### Setting the mean nearest-neighbour distance of SiC (P6_3mc) through the shear strain between [11-20] and [1-100]

For SiC (P6_3mc), I look for the shear strain between [11-20] and [1-100] at which the mean nearest-neighbour distance comes to 1.8815 Å, within 0.0005 Å, using PBEsol in VASP. The available runs cover 0, +1.2, +2.4 and +3.6 %, with nothing in between.

Starting at 0 %, I get a value of 1.8856 Å. The first run was made at an extreme of the available settings, and the value obtained was too high. Only the settings on one side therefore remain, and +1.2 % is taken next. It gives 1.8818 Å. It falls within the tolerance, which ends the search after two runs.